Which of the crystals that contain molybdenum has the wanted shear modulus?

The aim is to find, among 12 crystals that contain molybdenum, a crystal whose shear modulus is 34.2 GPa within 5.0 GPa. We calculate one candidate after another, using PET-OMat-S in UPET. Before starting, we gather the formation energies of the candidates from earlier calculations, as shown in the table below.

| candidate | formation energy (eV/atom) |
|---|---|
| NiMoSi (half-Heusler) | 0.028 |
| ZrMnOsMo (I-4m2) | -0.073 |
| W2MoSi5Ge (Cm) | -0.301 |
| Ta2NbWMo2C3N3 (Cm) | -0.468 |
| Ni3Ag3Mo2 (Pm) | 0.396 |
| Zr3V2MoSi3 (Amm2) | -0.667 |
| Mn2Mo (P6_3/mmc) | -0.121 |
| Co3Mo (Cu3Au type) | -0.007 |
| VMoN2 (Imm2) | -0.870 |
| MgAlMo4 (C2/m) | 0.070 |
| NbW2Mo2 (Fmm2) | -0.036 |
| CoCuAgMo (F-43m) | 0.415 |

Previous results for crystals that contain molybdenum point to a simple trend, in which those with a higher formation energy mostly have a lower shear modulus. The choice of candidates follows this trend.

ZrMnOsMo goes first, with a shear modulus of 60.3 GPa.

That is too high, so next comes a crystal with a higher formation energy: MgAlMo4, whose formation energy is 0.070 eV/atom. It gives 61.5 GPa.

The rule of thumb fails for MgAlMo4, whose result lies further from the target. So the formation energy is not all that counts. We continue. To bring the result down, we choose Ni3Ag3Mo2, whose formation energy is higher at 0.396 eV/atom. The calculation gives 33.6 GPa.

The result for Ni3Ag3Mo2, 33.6 GPa, is close enough to 34.2 GPa. It took three runs.